For TaSi3C4 (P3m1), the share of Ta replaced by Zr is sought at which the lattice parameter a comes to 3.1934 Å within 0.0020 Å. The runs use PBEsol in GPAW. Calculations are available only at the following settings: 0, 33.3, 66.7 and 100 %.

The first run, at 33.3 %, gives 3.1628 Å. A second run is needed to find the direction, since the value is too low. At 0 % it gives 3.1504 Å. Since the last step went in the wrong direction, the search turns to 66.7 %, which gives 3.1812 Å. Drawing a straight line through the last two results puts the target near 93 %. At 100 %, the nearest setting, the value is 3.1928 Å. The target of 3.1934 Å is thus met within the tolerance, and the search stops here.